### Candidates among crystals that contain nitrogen with a prescribed bulk modulus

To find a crystal with a bulk modulus of 148.5 GPa (tolerance 6.0 GPa) among 11 crystals that contain nitrogen, we calculated candidates individually with SevenNet-l3i5+D3(BJ) in SevenNet.

Below, the candidates are listed together with their volume per atom, taken from earlier calculations.

| candidate | volume per atom (Å³) |
|---|---|
| GaAlN2 (P3m1) | 10.9 |
| GaIn4BN6 (P3) | 13.0 |
| SiGe2Sn3N8 (Cm) | 11.5 |
| YAlN2 (P-6m2) | 13.9 |
| Sc5GaN6 (P2/m) | 11.0 |
| Hf3N4 (Fd-3m) | 13.1 |
| LiCdN (P2_1/c) | 13.4 |
| Si5PbN8 (R-3m) | 9.4 |
| InN (zinc blende) | 15.9 |
| Al5GaN6 (R3) | 10.6 |
| Zr2BrN2Cl (R3m) | 18.0 |

In earlier results for crystals that contain nitrogen, those with a larger volume per atom were mostly found to have a lower bulk modulus, and the candidates were selected accordingly.

With Zr2BrN2Cl as the first candidate, the bulk modulus is 55.0 GPa. With the value below the target, we turned to YAlN2, whose volume per atom is smaller at 13.9 Å³, giving 150.9 GPa. This crystal is therefore the one sought, and the search ended after two runs.